The question was at which share of As replaced by Sb ZnAlAsSe (R3m) would have a volume per atom of 25.0 Å³, to within 0.2 Å³. Calculations with r2SCAN in the unnamed plane-wave code were used to answer it. The only settings at which runs could be carried out were 0, 33.3, 66.7 and 100 %.

At 33.3 %, the first calculation gave 23.9 Å³. The value was below the target. Since one run could not show the direction, a second run was made at 100 %, which gave 26.2 Å³.

From a straight line through the two most recent runs, the target lay at about 65 %. The next run was made at 66.7 %, the nearest available setting, and gave 25.0 Å³. This met the target: at 66.7 %, the value was 25.0 Å³, after three runs in total.